Search over pressure for a target density in AlCu2Au (Heusler)

Calculations with PBE in the unnamed plane-wave code were run to find the pressure that brings the density of AlCu2Au (Heusler) to 10.636 g/cm³, within 0.030 g/cm³. Only the following settings are available for the runs: 0, 2.5, 5 and 7.5 GPa.

Starting at 0 GPa, the calculation yields 10.282 g/cm³. It is known that pressure raises the density. As the current value is too low, the next setting is 5 GPa, and it gives 10.637 g/cm³. Since the result falls within the tolerance of the target, the search ends.